## Screening crystals that contain gallium by shear modulus

Target: a shear modulus of 56 GPa, within 3 GPa, among 14 crystals that contain gallium. Candidates were calculated one by one with r2SCAN+D4 in the unnamed code.

From earlier calculations, the candidates have the following volumes per atom:

```
candidate       structure  volume per atom (Å³)
Ga4TeSe2S            P3m1                25.300
GaInAs2             P-4m2                25.230
GaAs          zinc blende                22.467
AlGaTeSe             P3m1                27.892
GaAlP2             Pmn2_1                20.207
Ga3InSe2S2           P3m1                24.383
Ga2TeSe             P-6m2                27.655
GaIn3As4            P-43m                26.677
Al2GaInO6              R3                 9.686
Zn2AlGa2InO8         C2/m                10.591
Ga3InAs4            P-43m                23.842
LuGaO3                R-3                11.431
Ga4AsP3              Amm2                20.600
GaAlSb2               R3m                28.827
```

Going by earlier results for crystals that contain gallium, candidates with a larger volume per atom should mostly have a lower shear modulus, so the choice is made on that basis.

We began with Ga3InSe2S2, which gives 19 GPa. The result is below the target, so we moved to LuGaO3, whose volume per atom is smaller at 11.431 Å³. It gives 72 GPa. Above the target, hence a larger volume per atom: Ga4AsP3, with 20.600 Å³, gives 56 GPa. This is the crystal sought, so the search ends here.